The aim was a lattice parameter c of 7.17 Å for FeNiB (Fmmm), within 0.01 Å, by varying the share of Fe replaced by Co. Calculations used PET-OMat-S in UPET. Only 0, 25, 50, 75 and 100 % are available as settings for the runs.

Starting at 50 %, we obtain 7.12 Å.
Since the result is too low, we tried 0 % to see the trend. It gives 7.17 Å.
This meets the target within the tolerance. The search required two runs.